We are looking for a crystal among 11 crystals that contain oxygen with an elastic constant C11 of 155.85 GPa, give or take 7.00 GPa. Each candidate is calculated in turn with MACE-MPA-0+D3(BJ) in MACE. From previous calculations, we already know the formation energy of every candidate. They are listed below.

```
candidate   structure  formation energy (eV/atom)
Sr2ZrPbO6      P4/mmm                       -2.65
Lu3GaO6            R3                       -3.41
GeO2           rutile                       -1.89
Yb2SO          P4/mmm                       -2.63
ZnO          wurtzite                       -1.57
InCuO2           R-3m                       -1.27
Na2InAgO2        I4mm                       -0.94
Y3GaO6             R3                       -3.28
Sc4ZnCdO8       F-43m                       -3.07
BaSr2Hf3O9     P4/mmm                       -3.62
Hf3SnO8         P-43m                       -3.27
```

For crystals that contain oxygen, earlier results suggest that the formation energy and the elastic constant C11 tend to move in opposite directions: a higher formation energy mostly means a lower elastic constant C11. That guides which candidate to try.

We start with Sc4ZnCdO8, which gives 206.88 GPa. That is too high, so we pick a crystal with a higher formation energy next: Yb2SO, whose formation energy is -2.63 eV/atom. It gives 187.12 GPa. A linear estimate based on the last two results lands at a formation energy of about -1.93 eV/atom. The nearest remaining candidate, GeO2 (-1.89 eV/atom), gives 293.46 GPa. GeO2 does not follow the rule of thumb: its result moved away from the target. So the formation energy is not everything, and we continue. To bring the value down, we choose a crystal with a higher formation energy, namely Na2InAgO2 (-0.94 eV/atom). The result is 82.57 GPa. A linear estimate from the last two results points to a formation energy of roughly -1.27 eV/atom. The closest remaining candidate is InCuO2, at -1.27 eV/atom, which gives 151.43 GPa. The result falls inside the tolerance, so this crystal is the one we were after.